# Which of the crystals that contain tantalum comes closest to a target minimum direct gap

Which of these 8 crystals that contain tantalum has a minimum direct gap of 2.177 eV, give or take 0.060 eV? One candidate at a time, PBE calculations in Quantum ESPRESSO answer that. From earlier calculations, the formation energy of each candidate is already known:

| candidate | structure | formation energy (eV/atom) |
|---|---|---|
| TaVO5 | Pmm2 | -2.53 |
| NaLiTa2S6 | R3 | -0.95 |
| Ba2LaTaO6 | C2/m | -3.09 |
| TaAlPb2O6 | Amm2 | -2.17 |
| TaVSe5 | Pmm2 | -0.41 |
| Ta4AgBiO12 | P-1 | -2.30 |
| LaTaN2F2 | Cmc2_1 | -2.19 |
| K2TaNbO6 | Fm-3m | -2.59 |

The choice is guided by a trend seen in earlier results for crystals that contain tantalum: a higher formation energy mostly goes with a smaller minimum direct gap.

Starting with TaVSe5, the result is 0.247 eV. That is too low, so a crystal with a lower formation energy comes next: TaAlPb2O6, whose formation energy is -2.17 eV/atom. It gives 1.716 eV. Based on a straight line through the previous two results, a formation energy of about -2.72 eV/atom should do it. That makes K2TaNbO6 (-2.59 eV/atom) the best choice left, and it gives 1.806 eV. The value falls short, so the choice falls on Ba2LaTaO6, which has a lower formation energy of -3.09 eV/atom. It gives 3.715 eV. Unfortunately the search came up empty. What I have so far, combined with the rule used to pick candidates, says the wanted formation energy lies between -3.09 eV/atom and -2.59 eV/atom. None of the untried candidates falls in that range. Closest was K2TaNbO6, at 1.806 eV.